**Share of V replaced by Ta as a control on the lattice parameter b of V3MoO8 (Cm)**

For V3MoO8 (Cm), we search for the share of V replaced by Ta that yields a lattice parameter b of 3.80 Å within 0.02 Å, running r2SCAN calculations in the unnamed code. Runs are available at 0, 33.3, 66.7 and 100 % and at no other settings.

The first run, at 0 %, gives 3.75 Å.

Because the opening run already sits at the end of the range and falls short of the target, the search can only continue in one direction. The next run uses 33.3 % and yields 3.79 Å. With this result inside the tolerance, the search concludes.